Target: an ionisation energy of 4.5 eV, within 0.1 eV, among 13 films with (11-20) faces. Each candidate is calculated in turn with PBE in CP2K. Relaxation of the structures was done earlier, with LDA, a different method.

The candidates and their band gap, taken from earlier calculations:

<table>
<tr><th>candidate</th><th>crystal structure</th><th>film</th><th>band gap (eV)</th></tr>
<tr><td>LiNbO3(11-20)</td><td>R3c</td><td>5.1 Å</td><td>3.58</td></tr>
<tr><td>MgGeO3(11-20)</td><td>R-3</td><td>9.8 Å</td><td>2.76</td></tr>
<tr><td>Hg2AsI(11-20)</td><td>R3m</td><td>8.9 Å</td><td>1.33</td></tr>
<tr><td>Ga3SbAsP(11-20)</td><td>P3m1</td><td>4.0 Å</td><td>1.53</td></tr>
<tr><td>CaHfO2F2(11-20)</td><td>R3m</td><td>7.3 Å</td><td>4.81</td></tr>
<tr><td>MgSnTeS(11-20)</td><td>R3m</td><td>14.2 Å</td><td>0.97</td></tr>
<tr><td>Pb2TeSe(11-20)</td><td>R-3m</td><td>8.8 Å</td><td>0.85</td></tr>
<tr><td>Al2Ga3As2P3(11-20)</td><td>R3m</td><td>7.8 Å</td><td>1.17</td></tr>
<tr><td>LiGaO2(11-20)</td><td>R-3m</td><td>5.8 Å</td><td>2.65</td></tr>
<tr><td>NaNbO3(11-20)</td><td>R3c</td><td>5.4 Å</td><td>3.42</td></tr>
<tr><td>GaAlP2(11-20)</td><td>P3m1</td><td>9.6 Å</td><td>1.70</td></tr>
<tr><td>ZnCdTeSe(11-20)</td><td>R3m</td><td>12.7 Å</td><td>1.17</td></tr>
<tr><td>CaZn2Sb2(11-20)</td><td>P-3m1</td><td>6.6 Å</td><td>0.32</td></tr>
</table>

Among films with (11-20) faces, a larger band gap has mostly gone with a higher ionisation energy in earlier results. The choice is guided by this.

The search starts with NaNbO3(11-20), for which an ionisation energy of 5.6 eV is obtained. The result is too high, so a crystal with a smaller band gap is taken next: GaAlP2(11-20), with 1.70 eV. It gives 5.7 eV. The result for GaAlP2(11-20) moved away from the target, against the rule of thumb. So the band gap is not all that counts. The search continues. Since the last value exceeds the target, a candidate with a smaller band gap is chosen. CaZn2Sb2(11-20) (0.32 eV) gives 4.0 eV. A straight line through the last two points meets the target at a band gap of about 0.73 eV. Pb2TeSe(11-20) is taken as nearest, at 0.85 eV, and gives 4.6 eV. This crystal meets the target. The search was completed in four runs.